This section determines the share of Ga replaced by Sc at which Ga3InO6 (R3) attains a density of 5.010 g/cm³, with a tolerance of 0.100 g/cm³. All runs use MACE-MPA-0 in MACE 0.3.16. Runs are possible at 0, 33.3, 66.7 and 100 % and at no other setting.

The search starts at 100 %, where the value is 4.663 g/cm³. With the first run at the edge of the range and its value too low, one side of the range is closed. The next run is at 33.3 %. Its value is 5.826 g/cm³. A straight line through the last two runs reaches the target at about 80 %. The nearest available setting is 66.7 %, and it gives 5.208 g/cm³. The search therefore finds no suitable setting. The target of 5.010 g/cm³ lies between the results of the adjacent settings 66.7 % and 100 %. Both lie outside the tolerance. The closer one is 66.7 %, which yields 5.208 g/cm³. Interpolating linearly between the two gives about 79 %.

The following table gathers the runs just described. Their order is the order of execution.

```
share replaced (%),density (g/cm³)
100,4.663
33.3,5.826
66.7,5.208
```